Control of the lattice parameter a of MgScSe2I (I-4m2) by pressure

Using GPAW 26.7.0 with PBEsol, we search for the pressure that brings the lattice parameter a of MgScSe2I (I-4m2) to 4.08 Å within 0.01 Å. Calculations are available only at 0, 1.5, 3, 4.5 and 6 GPa.

We begin at 0 GPa and obtain 4.26 Å. The current value is too high, and pressure usually shortens the lattice parameters. The search therefore moves to 3 GPa, with 4.13 Å. The last two results, joined by a straight line, meet the target near 4.2 GPa. At 4.5 GPa, the closest available setting, the value is 4.08 Å. The result lies within tolerance, so the search stops after three runs.